The task: find the share of Ti replaced by V at which Ti2N (rutile) has a distance to the site's neighbours of 1.983 Å, give or take 0.004 Å. Calculations with HSE06, run in the unnamed plane-wave code, will answer it. For this question, the allowed settings are 0, 6.25, 12.5 and 25 %. A run at any other setting is not possible.

As a first run, we take 6.25 %. This gives 2.015 Å.

Since the result is too high and a single run cannot show the direction, we try 25 % next, which gives 1.984 Å.

That is within the tolerance of the target, so the search is finished.